**Finding the biaxial strain in the (110) plane that sets the volume per atom of ZrNbO4 (P-4m2)**

Which biaxial strain in the (110) plane brings the volume per atom of ZrNbO4 (P-4m2) to 10.93 Å³ within 0.02 Å³? Runs with PBE in CP2K answer this. The search is limited to -1.5, -1, -0.5 and 0 %. Runs at other settings are not possible.

First run: 0 %, giving 11.15 Å³. The value so far is too high. Since stretching a crystal usually gives it more volume, the next setting is -0.5 %. It gives 11.07 Å³. The linear estimate is about -1.38 %. We use -1.5 %, the nearest setting, and obtain 10.90 Å³. The target lies between the results at -1.5 % and -0.5 %. So we try -1 %, between them. It gives 10.98 Å³. No setting meets the target. -1.5 % and -1 % are neighbours, and the target of 10.93 Å³ lies between their results. Neither is within the tolerance. The closest is -1.5 %, with 10.90 Å³. A straight line between the two reaches 10.93 Å³ at about -1.31 %.